# Determination of the shear strain between [001] and [010] that gives TiSi (Pnma) a specified mean nearest-neighbour distance

For TiSi (Pnma), the shear strain between [001] and [010] is sought at which the mean nearest-neighbour distance equals 2.447 Å within a tolerance of 0.002 Å. The mean nearest-neighbour distance is calculated with r2SCAN using VASP. Calculations are available only at 0, +2.25, +4.5 and +6.75 %.

A first calculation at 0 % yields 2.477 Å.
A value that is too high at the very edge of the range leaves only one direction open. Accordingly, +2.25 % is tried next, with a result of 2.465 Å.
The target has not yet been reached, although the last step went the right way. The next calculation is carried out beyond the previous setting, at +4.5 %, giving 2.448 Å.
This satisfies the tolerance. The search therefore ends, having required three runs in total.

The following table gives all runs in the order in which they were made.

| strain (%) | mean nearest-neighbour distance (Å) |
|---|---|
| 0 | 2.477 |
| 2.25 | 2.465 |
| 4.5 | 2.448 |